# Picking one of the crystals that contain silver by its mean nearest-neighbour distance

To find which of 15 crystals that contain silver had a mean nearest-neighbour distance of 2.51 Å (tolerance 0.02 Å), I calculated the mean nearest-neighbour distance candidate by candidate using VASP 6.6.1 with optPBE-vdW. For every candidate the mean atomic mass was already available, as listed below.

| candidate | structure | mean atomic mass (u) |
|---|---|---|
| Cu2Ag | I4/mmm | 78.3 |
| In3AgAs2Te2 | P-4m2 | 107.2 |
| ZnAg2GeTe4 | I-4 | 108.0 |
| Cu3Ag3Pt | Cmcm | 101.3 |
| CuAgHgSiSe4 | I-4 | 89.5 |
| Sc3AgAs2Te2 | P-4m2 | 81.0 |
| SrAgO2 | P4/mmm | 56.9 |
| MgCuAgSiSe4 | I-4 | 67.5 |
| Y3AgAs2Te2 | P-4m2 | 97.5 |
| InAgO2 | R-3m | 63.7 |
| ZnCuAgSiSe4 | I-4 | 72.6 |
| AlAgTe2 | I-42d | 97.5 |
| ZnAgAuGeTe4 | P2 | 119.2 |
| AgBi3As2Te2 | P-4m2 | 142.5 |
| Zn2GaAgSe4 | I-42m | 78.0 |

Earlier results for crystals that contain silver showed that those with a higher mean atomic mass mostly had a larger mean nearest-neighbour distance, so I used that to guide the choice.

I started with SrAgO2, which gave 2.27 Å.

The result was below the target, so the next candidate needed a higher mean atomic mass. I chose Sc3AgAs2Te2 (81.0 u), which gave 2.71 Å.

The last two points, on a straight line, pointed to a mean atomic mass of about 70.0 u. Among the remaining crystals, MgCuAgSiSe4 with 67.5 u was closest. It gave 2.43 Å.

From a linear estimate based on the last two results, the target corresponded to a mean atomic mass of roughly 71.4 u. The closest remaining candidate was ZnCuAgSiSe4, at 72.6 u, which gave 2.42 Å.

The step to ZnCuAgSiSe4 led away from the target, against expectation, so the mean atomic mass did not tell the whole story. The search continued. Since the value was too low, I went for Cu2Ag, with a higher mean atomic mass of 78.3 u. It came out at 2.62 Å.

Joining the last two results with a straight line gave about 75.2 u for the mean atomic mass needed. I picked Zn2GaAgSe4 (78.0 u), the nearest one left, and got 2.50 Å.

That matched the target of 2.51 Å within the tolerance, which made this crystal the answer.